The task: find the share of Ge replaced by B at which Ge3Sn (Pmn2_1) has a lattice parameter b of 7.9824 Å, give or take 0.0100 Å. Each trial is an LDA calculation run in GPAW. The available settings are limited to 0, 4.17, 8.33 and 16.67 %.

As a starting point we take 8.33 %, which gives 8.0937 Å. Too high so far. To see which way the value moves, we make a second run at 16.67 %, which gives 7.9878 Å. That is close enough to the target of 7.9824 Å, and we can stop.